## Matching a required formation energy within crystals that contain tantalum

The target is a formation energy of −1.58 eV/atom, with a tolerance of 0.10 eV/atom, among 10 crystals that contain tantalum. Each candidate is calculated separately with LDA in Quantum ESPRESSO.

Earlier calculations already provide the volume per atom of all candidates:

```
candidate  structure  volume per atom (Å³)
TiTaC2        P4/mmm                10.266
NaLiTa2O6         R3                10.952
HfTaC2        P4/mmm                11.301
TaAlO4         P-4m2                 9.515
TiTaC2          R-3m                10.243
TiTaCo6       P4/mmm                10.907
TaMo2         I4/mmm                15.667
TaAlWMo        F-43m                15.431
TaVN2          P-6m2                 9.386
Hf2TaC3        P-3m1                11.540
```

Among crystals that contain tantalum, a larger volume per atom has mostly gone with a higher formation energy in earlier results, so the next candidate is chosen accordingly.

The first candidate is TiTaC2 (R-3m), with a formation energy of −0.87 eV/atom.

That is too high, so the next pick has a smaller volume per atom: TaVN2, with 9.386 Å³. It gives −1.54 eV/atom.

That matches the target within the tolerance, so the search stops with this crystal.